Calculations with PBEsol in GPAW 26.7.0 are used to find a suitable biaxial strain in the (100) plane for Pb8TeSe7 (C2/m). The target is an in-plane stress of −1.46 GPa. The tolerance is 0.10 GPa. The available settings are limited to -2, -1, +1 and +2 %.

Run one uses +2 %. It yields 1.32 GPa. The value so far is too high. Since more stretching needs more tensile stress, the next setting is taken from the side this points to. That setting is −1 %. It gives −0.64 GPa. The last two results define a straight line. This line meets the target at about −2.3 %. The next run uses the nearest setting, −2 %, and gives −1.39 GPa. This meets the tolerance. The workflow ends the search.